Searching crystals that contain oxygen for a target band gap

Among 15 crystals that contain oxygen, we searched for one with a band gap of 3.945 eV, within 0.200 eV, calculating the band gap with HSE06 in Quantum ESPRESSO for one candidate at a time. All calculations used structures previously relaxed with PBE.

The following table contains the mean atomic mass of all candidates, which was known in advance.

| candidate | mean atomic mass (u) |
|---|---|
| BaTiO3 (cubic perovskite) | 46.6 |
| MgH4Cl2O2 (C2/m) | 14.6 |
| Cs2Na2SiO4 (P-1) | 44.9 |
| MgZnO2 (P-4m2) | 30.4 |
| KNbO3 (R3m) | 36.0 |
| LaYAl2O6 (R32) | 37.8 |
| Sr2ScTaO6 (Pmm2) | 49.7 |
| RbClO4 (F-43m) | 30.8 |
| BeO (wurtzite) | 12.5 |
| YAlO3 (P3m1) | 32.8 |
| HfTiO4 (P-4m2) | 48.4 |
| MgO (rock salt) | 20.2 |
| BaZrO3 (cubic perovskite) | 55.3 |
| KClO4 (F-43m) | 23.1 |
| CsLuS2O8 (C2/m) | 41.7 |

Earlier results for crystals that contain oxygen showed that those with a higher mean atomic mass mostly had a smaller band gap. This trend guided the choice of candidates. For YAlO3, calculated first, the band gap came out as 4.223 eV. To lower the result, we selected KNbO3, whose mean atomic mass of 36.0 u was higher, and obtained 3.767 eV. The search among crystals ended here, as this candidate matched the target within the tolerance.